### Finding a wanted change in volume per atom among indium-doped crystals that contain oxygen

Among 11 indium-doped crystals that contain oxygen, we look for a change in volume per atom of 1.83 %, give or take 0.30 %. The candidates are calculated one after another using SevenNet-0+D3(BJ) in SevenNet. Earlier work has given us the distance to the site's neighbours for all candidates, shown in the following table.

| candidate | crystal structure | defect | mean distance to neighbours (Å) |
|---|---|---|---|
| SiGe3O8 | Cmmm | In-doped, cell of 24 atoms | 2.102 |
| TiO2 | I4_1/amd | In-doped, +2.4% biaxial strain in the (001) plane, cell of 24 atoms | 2.035 |
| ZrZnO3 | R3c | In-doped, cell of 40 atoms | 2.125 |
| ScNbSi2O8 | I-4m2 | In-doped, cell of 36 atoms | 1.971 |
| TiGeO4 | Cmmm | In-doped, cell of 24 atoms | 2.134 |
| MgZnO2 | P-4m2 | In-doped, cell of 32 atoms | 2.123 |
| SrSnO3 | Pnma | In-doped, cell of 40 atoms | 2.162 |
| Y2AlGaO6 | R3 | In-doped, cell of 40 atoms | 2.237 |
| CdSbO3 | R3 | In-doped, cell of 40 atoms | 2.185 |
| HfSiO4 | F-43m | In-doped, cell of 24 atoms | 2.015 |
| Hf2SiGeO8 | I-4 | In-doped, cell of 24 atoms | 2.288 |

For indium-doped crystals that contain oxygen, earlier results suggest a simple guide: a larger distance to the site's neighbours usually comes with a smaller change in volume per atom.

The first candidate is In-doped HfSiO4, with a change in volume per atom of 9.21 %. We need to come down, so we try a larger distance to the site's neighbours: In-doped Hf2SiGeO8 at 2.288 Å, which gives 2.09 %. That matches the target of 1.83 %, so this is the crystal we were looking for, found after two runs.